Using LDA in VASP 6.6.1, we vary the thickness of a film with (110) faces for RbBr (CsCl type) until its mean nearest-neighbour distance comes to 3.425 Å, within 0.002 Å. The set of possible settings is limited to 5.6, 11.2, 16.8 and 22.4 Å.

The search begins with a run at 11.2 Å, which gives 3.410 Å. Too low so far, and with one point the direction is unknown. The run at 16.8 Å gives 3.420 Å. The step helped but did not go far enough. At 22.4 Å, further along, the result is 3.425 Å. That is within the tolerance, which ends the search after three runs.